## Selection by surface energy within films that contain tin

This section reports on a search among 15 films that contain tin for one with a surface energy of 0.64 J/m², with a tolerance of 0.05 J/m². Each candidate is calculated in turn with r2SCAN in the unnamed plane-wave code. Earlier calculations give the following values of the mean nearest-neighbour distance for the candidates.

| candidate | crystal structure | film | mean nearest-neighbour distance (Å) |
|---|---|---|---|
| GeSnSeS(11-20) | R3m | 4.0 Å | 2.5438 |
| MoSiSn(0001) | P3_212 | 4.7 Å | 2.5524 |
| CdSnO3(11-20) | R-3 | 8.2 Å | 2.0592 |
| Zn2GeSnAs4(100) | I-4 | 11.5 Å | 2.4466 |
| Ba2SnPbO6(100) | I4/m | 11.8 Å | 2.1653 |
| SiSn2C(11-20) | R3m | 5.8 Å | 2.1083 |
| Si3GeSnC3(11-20) | P3m1 | 8.3 Å | 1.9433 |
| Si3Ge2SnC2(11-20) | P3m1 | 9.0 Å | 2.0808 |
| Cu3AuSn4(10-10) | P-3m1 | 3.6 Å | 2.5828 |
| Li2SnN2(11-20) | P-3m1 | 4.9 Å | 2.0677 |
| SnSiO4(010) | Cmmm | 6.5 Å | 1.8388 |
| Ba2Sn3O8(110) | C2/m | 11.4 Å | 2.1174 |
| Mg2SnO4(100) | Pbam | 5.2 Å | 1.9491 |
| SnGeSiC(11-20) | R3m | 5.7 Å | 2.0458 |
| Cu2SnTe3(100) | Imm2 | 6.5 Å | 2.5647 |

For films that contain tin, a larger mean nearest-neighbour distance has mostly been accompanied by a lower surface energy in earlier results. This relation is used to direct the search.

The search started from SiSn2C(11-20), for which the calculated surface energy is 0.78 J/m².

Because the result is too high, a candidate with a larger mean nearest-neighbour distance followed, namely Ba2Sn3O8(110) with 2.1174 Å. The calculated value is 0.86 J/m².

The result for Ba2Sn3O8(110) did not follow the rule of thumb and moved away from the target. The mean nearest-neighbour distance is therefore not the sole determinant, and the search continues. As the value is too high, the search moved to a larger mean nearest-neighbour distance, taking Zn2GeSnAs4(100) (2.4466 Å). The outcome was 0.90 J/m².

Against expectation, the value for Zn2GeSnAs4(100) lies further from the target, so the mean nearest-neighbour distance cannot account for everything. The search is continued nonetheless. Since the value exceeds the target, the next candidate was chosen with a larger mean nearest-neighbour distance. This is Cu3AuSn4(10-10), at 2.5828 Å, and the result was 0.65 J/m².

This identifies the crystal sought, and no further candidates need to be examined.